We look for the pressure that gives Nb (bcc) a shortest interatomic distance of 2.845 Å, to within 0.002 Å. Each run is a PBEsol calculation in the unnamed code. For this search, the available settings are -2, -1, 0, 0.3, 0.7, 1.5, 5, 7.5 and 10 GPa. Values in between cannot be calculated.

The search begins at 0 GPa, with a result of 2.834 Å.

Here the result is too low. It is known that pressure usually brings the atoms closer together. Following this, we try -1 GPa. It yields 2.839 Å.

A straight line through the last two runs reaches the target near -2.20 GPa. The closest available setting is -2 GPa. It gives 2.844 Å.

It meets the tolerance. In total the search took three runs.